# A search over the pressure for a target maximum zone-centre phonon frequency without LO shift of BaSnN3 (cubic perovskite)

The target is a maximum zone-centre phonon frequency without LO shift of 625.0 cm⁻¹ for BaSnN3 (cubic perovskite), with a tolerance of 3.0 cm⁻¹. The setting to be varied is the pressure. All runs use PBE in VASP. Runs are possible at 0, 1.5, 3 and 6 GPa, and at no other setting.

The first setting is 6 GPa. It gives 673.6 cm⁻¹. The value from the first run is too high. That run used the outermost setting, so nothing lies further in that direction. We therefore turn to 3 GPa, and obtain 641.2 cm⁻¹. On a linear estimate, the target lies at about 1.5 GPa. The nearest setting we can use is 1.5 GPa. There the value is 623.5 cm⁻¹. This is within the tolerance. No further run is needed.